We look for the biaxial strain in the (0001) plane that gives Sn2SeS3 (R-3m) a volume per atom of 24.97 Å³, to within 0.09 Å³, using SCAN+rVV10 in VASP. The only settings we can calculate are -2.4, -1.2, 0, +1.2 and +2.4 %.

At 0 % the calculation returns 24.14 Å³. The value so far is too low. Since stretching a crystal usually gives it more volume, the next run moves to +1.2 %, which gives 24.55 Å³.

Drawing a straight line through the last two points puts the target near +2.4 %. At +2.4 %, the nearest option, we obtain 24.98 Å³. That lies close enough to 24.97 Å³, and the search ends after three runs.